The aim was to find the pressure at which the mean nearest-neighbour distance of Ba3Ti2SnO9 (P4/mmm) reached 2.108 Å, within 0.003 Å. This was answered with WC calculations in SIESTA. Only the settings 0, 4, 8 and 16 GPa were available for the runs.

At 0 GPa, the first run gave 2.160 Å. Because pressure usually brings the atoms closer together and the value so far was too high, the setting 8 GPa was tried next. It gave 2.131 Å.

The last two runs, joined by a straight line, met the target near 14.3 GPa. The next run used 16 GPa, as near as was available, and gave 2.107 Å. With this the target was reached within the tolerance. The search took three runs in total.